### Selection of a crystal with a target density of states near the Fermi level from films with (010) faces

The question addressed here is which of 11 films with (010) faces has a density of states near the Fermi level of 0.971 states/eV per atom, within 0.020 states/eV per atom. The density of states near the Fermi level is calculated with PBE in Quantum ESPRESSO 7.5, one candidate at a time. The mean nearest-neighbour distance of each candidate is known from earlier calculations and is listed below.

```
candidate,crystal structure,film,mean nearest-neighbour distance (Å)
TaNbCN(010),Cm,7.5 Å,2.138
Ta2NbC3(010),Immm,6.7 Å,2.164
Zr3Ru2WSi3(010),Amm2,5.9 Å,2.567
NbV(010),Cmmm,4.6 Å,2.576
NiSi(010),Pmmn,8.2 Å,2.321
Ta2NbCN2(010),Amm2,9.2 Å,2.057
HfTa2NbO8(010),Imm2,10.5 Å,1.976
Ta2Se2O3(010),–,"13 Å, Se at the surface",2.113
CoAuSi2(010),Pmn2_1,16.4 Å,2.350
Ti2Fe3Co5(010),–,"10 Å, Ti at the surface",2.428
ZrGe(010),Pnma,3.9 Å,2.690
```

In earlier results for films with (010) faces, the mean nearest-neighbour distance and the density of states near the Fermi level mostly rise together: a larger mean nearest-neighbour distance goes with a higher density of states near the Fermi level. This is used to select candidates.

A first calculation for Ta2Se2O3(010) yields 0.390 states/eV per atom. This is too low, so a crystal with a larger mean nearest-neighbour distance is taken next: Ti2Fe3Co5(010), whose mean nearest-neighbour distance is 2.428 Å. It gives 0.981 states/eV per atom. Having reached the target after two runs, the search ends with this crystal.